The question was which share of Se replaced by S brings the lattice parameter b of Cd4TeSe3 (Cm) to 4.33 Å, give or take 0.01 Å. I answered it with r2SCAN runs in VASP. We can only run it at 0, 33.3, 66.7 and 100 %.

The first run, at 100 %, gave 4.29 Å. My first run was at an end of the range. The value came out too low. That leaves settings on one side only, so I moved to 33.3 %. It gives 4.38 Å. A straight line through the two latest results hits the target near 70 %. The nearest setting is 66.7 %, and there the result was 4.34 Å. This lies within the tolerance of the target. The search took three runs.